The biaxial strain in the (0001) plane at which the mean nearest-neighbour distance of ZnO (wurtzite) comes to 2.0146 Å, within 0.0010 Å, is sought. Calculations were performed with PBE in SIESTA 5.4.2. No settings other than 0, +1.2, +2.4 and +3.6 % were considered in the calculations.

The value obtained in the first run, at 0 %, is 1.9928 Å.

The next run used +1.2 %, which gave 2.0039 Å. This setting was chosen on the side indicated by physics, since stretching a crystal usually moves its atoms apart and the preceding value was too low.

A linear estimate through the last two results gives about +2.4 %. The closest available setting, +2.4 %, is used next and yields 2.0108 Å.

By a linear estimate from the last two runs, the target lies at about +3.1 %. The run is made at the nearest available setting, +3.6 %, and gives 2.0151 Å.

This value lies within the tolerance, so the search was concluded after four runs.